The question is which of 9 crystals of three elements has an isotopically pure lattice thermal conductivity at 300 K of 20.3 W/(m K), within 0.9 W/(m K). It is answered by calculating the isotopically pure lattice thermal conductivity at 300 K of the candidates one by one, with r2SCAN in the unnamed plane-wave code.

The Debye temperature of each candidate is known from earlier calculations and is listed in the following table.

```
candidate  structure  elastic Debye temperature (K)
InCuTe2        I-42d                          204.9
CdPbAs2        I-42d                          192.3
Cd2HgS3         P3m1                          193.2
Ga3SbAs2       I-4m2                          316.4
ScInO3           R32                          529.4
MgSiO3           R3c                         1016.3
CuInS2         P-4m2                          288.8
MgIn2O4       spinel                          472.7
CaWO4         I4_1/a                          354.5
```

In earlier results for crystals of three elements, crystals with a higher Debye temperature mostly showed a higher isotopically pure lattice thermal conductivity at 300 K. Candidates are therefore picked with this trend in mind.

1. The search is started with CuInS2. Its isotopically pure lattice thermal conductivity at 300 K comes out as 10.1 W/(m K).
2. A higher Debye temperature should bring the value up, so ScInO3 is chosen, with 529.4 K. Its result is 10.6 W/(m K).
3. The value is too low. The next candidate is therefore MgSiO3, whose Debye temperature of 1016.3 K is higher, and 20.6 W/(m K) is found for it.

This result lies within the tolerance, and the search among the crystals is stopped here after three runs.